We look for the biaxial strain in the (0001) plane that brings the density of Ti3Ta2NbC6 (P3m1) to 8.730 g/cm³, allowing a deviation of 0.020 g/cm³. Each run uses PBEsol in VASP. Calculations can only be carried out at the following settings: 0, +0.8, +1.6 and +2.4 %.

The search begins with a run at +0.8 %, which gives 8.765 g/cm³. The value so far is too high. Since stretching a crystal usually lowers its density, the next setting to try is +2.4 %, which gives 8.585 g/cm³. The target is bracketed by the runs at +0.8 % and +2.4 %. We therefore calculate at +1.6 %, between these settings, and get 8.674 g/cm³. The search ends without a match. The results for +0.8 % and +1.6 %, which sit next to each other among the available settings, lie on either side of 8.730 g/cm³, and neither is within the tolerance. The best of them is +0.8 % with 8.765 g/cm³. A straight line between them meets the target near +1.11 %.

For reference, all runs from this solution are collected here in the order they were carried out.

| strain (%) | density (g/cm³) |
|---|---|
| 0.8 | 8.765 |
| 2.4 | 8.585 |
| 1.6 | 8.674 |